Calculations with PBEsol in the unnamed plane-wave code are used to find at which strain along [001] under uniaxial stress the volume per atom of Ca3Pb (Cu3Au type) comes to 30.98 Å³, within 0.03 Å³. Calculations can be done at -1.6, -0.8, 0, +0.8 and +1.6 % only.

The first run, at 0 %, gives 31.11 Å³. So far the value is too high. We know that stretching a crystal usually gives it more volume. The search therefore moves to -0.8 % and obtains 30.99 Å³. This lies within the tolerance. The search stops here, after two runs.